Finding a crystal with a given mean nearest-neighbour distance among crystals that contain calcium

The target is a mean nearest-neighbour distance of 3.12 Å with a tolerance of 0.02 Å, among 9 crystals that contain calcium. Calculations use AM05 in Quantum ESPRESSO, one candidate at a time. The mean atomic mass of each candidate is already known:

```
candidate  structure  mean atomic mass (u)
CaC2          I4/mmm                  21.4
Ca2BiI          P3m1                 104.0
Ca2AsI          P3m1                  70.5
SrCa          P4/mmm                  63.8
CaIn2Si2        P4mm                  65.2
Ca6SiGeO2     P4/mmm                  37.3
Ca2PI           P3m1                  59.5
CaCdPt2      Heusler                 135.7
Ca2SbI          P3m1                  82.2
```

Earlier results for crystals that contain calcium show that those with a higher mean atomic mass mostly have a larger mean nearest-neighbour distance. This guides the choice. The search starts with Ca2AsI, which yields 2.96 Å. The last result is below the target, so Ca2SbI follows, whose mean atomic mass of 82.2 u is higher. It yields 3.09 Å. The value is too low. Moving to a higher mean atomic mass, we take Ca2BiI, whose mean atomic mass is 104.0 u, and obtain 3.13 Å. This is the crystal the search was looking for. It took three runs.